The task was to set the biaxial strain in the (100) plane so that Pd2SiGe (P2_1) had a volume per atom of 14.86 Å³, within 0.03 Å³. Calculations with PBEsol in VASP 6.6.1 answered it. The answer had to come from runs at -1.5, 0, +1.5 and +3 %. Those were the only settings allowed.

We started at 0 %. The result was 14.92 Å³.

We had a value that was too high. The physics was clear: stretching a crystal usually gives it more volume. So −1.5 % came next. Its result was 14.76 Å³. Results for the neighbouring settings −1.5 % and 0 % bracketed the target of 14.86 Å³. Neither was close enough. The best was 0 %, with 14.92 Å³. A straight line between the two results hit the target at about −0.6 %. No setting was found.